To find the crystal among 12 crystals of three elements whose density is 14.964 g/cm³, within 0.400 g/cm³, the candidates were calculated one by one with UPET at the PET-OMat-S level.

Since the mean atomic mass is already available for every candidate, it is given in the following table.

```
candidate             mean atomic mass (u)
NaLiS (half-Heusler)                    21
W6Si2Ge (P-62m)                        137
Ce2AsN (R-3m)                           92
Hf2W2C3 (R-3m)                         109
TiNi2O4 (spinel)                        33
Ge5Sn2Pb (P3m1)                        101
HfSi3O8 (C2/m)                          33
ZrV2Co2 (I4/mmm)                        62
Ti2NiCu (P4/nmm)                        54
Pd2SiGe (P4/mmm)                        78
ScTaV4 (F-43m)                          72
Ni2AgSn (Heusler)                       86
```

For crystals of three elements, earlier results indicate that a higher mean atomic mass usually goes together with a higher density. This helped in deciding which candidate to try.

1. The search begins with TiNi2O4, for which the calculation gives 5.114 g/cm³.
2. Since the result is too low, I chose a crystal with a higher mean atomic mass next, namely W6Si2Ge (137 u), and it gives 15.006 g/cm³.

This meets the target of 14.964 g/cm³ within the tolerance, so the search ends with this crystal after two runs.